**Finding a target mean nearest-neighbour distance among crystals of space group P3m1 that contain germanium**

Sought here is a crystal among 11 crystals of space group P3m1 that contain germanium with a mean nearest-neighbour distance of 2.4458 Å, within 0.0200 Å. Values come from PET-OMat-S in UPET 0.3.1, one candidate at a time. The table below lists the mean atomic mass of each candidate, which is already known.

```
candidate    mean atomic mass (u)
Si3Ge13                      64.3
Ge3Sn                        84.1
Ta2Si6Ge7C                   65.7
ZrSi3Ge4                     58.2
ZrSiGe2                      66.1
GaCdGeH                      63.9
Si6Ge5C                      45.3
Fe6SiGe2Sn3                  72.0
Si5GeC6                      23.8
SiGeSn2                      84.5
Co2Ni6Si3Ge                  52.2
```

Among crystals of space group P3m1 that contain germanium, earlier results show that a higher mean atomic mass mostly goes with a larger mean nearest-neighbour distance, and the choice follows this. First up: GaCdGeH, with a mean nearest-neighbour distance of 2.0972 Å. Since the result falls short of the target, SiGeSn2 follows, with a higher mean atomic mass of 84.5 u, and yields 2.6174 Å. Drawing a straight line through the last two points suggests a mean atomic mass of roughly 77.7 u, so Fe6SiGe2Sn3 (72.0 u) is next. It gives 2.4984 Å. From the last two results, a straight line points to a mean atomic mass near 66.5 u. Running ZrSiGe2, at 66.1 u, gives 2.4852 Å. With the value too high, Si3Ge13 is tried next for its lower mean atomic mass of 64.3 u. Result: 2.4526 Å. The search ends here, after five runs: this crystal meets the target, 2.4458 Å.